### Target band gap search in crystals that contain gallium

Using Quantum ESPRESSO with LDA, candidates from 15 crystals that contain gallium are calculated one by one until one has a band gap of 0.81 eV within 0.10 eV. Relaxation of the structures had been done with r2SCAN ahead of these runs. Known values of mean atomic mass for the candidates are as follows.

```
candidate            mean atomic mass (u)
GaCuS2 (I-42d)                       49.3
AlGa4In3Sb8 (Pm)                    101.5
AlGa2BN4 (Pm)                        29.2
GaIn3Sb3As (Amm2)                   106.8
GaCd2AgSe2S2 (Fmm2)                  78.1
Nb3Ga (Pm-3n)                        87.1
GaIn3Sb4 (Pmm2)                     112.7
Ga4As3P (P-43m)                      66.8
MgGaInO4 (R3m)                       39.0
Mn5Al4Ga (P4/mmm)                    45.2
Ga2AsP (P3m1)                        61.3
ScAl3Ga2N6 (Cm)                      29.1
Mg2Al3GaO8 (R-3m)                    23.4
AlGaAg2Te4 (I-4)                    102.9
GaB2N3 (P3m1)                        22.2
```

The choice is guided by earlier results for crystals that contain gallium: where the mean atomic mass is higher, the band gap is mostly smaller.

The first candidate is ScAl3Ga2N6, and its band gap comes out as 3.12 eV.

Too high. Turning to a higher mean atomic mass, the next candidate is GaCd2AgSe2S2 (78.1 u), which gives 0.47 eV.

From the last two results, a straight line points to a mean atomic mass near 71.8 u. Running Ga4As3P, at 66.8 u, gives 0.55 eV.

Linear estimate: a mean atomic mass near 30.1 u. The closest remaining candidate is AlGa2BN4 at 29.2 u, which yields 2.97 eV.

Drawing a straight line through the last two points suggests a mean atomic mass of roughly 62.8 u, so Ga2AsP (61.3 u) is next. It gives 0.77 eV.

That matches the target of 0.81 eV, so this is the crystal the search was looking for. Total: five runs.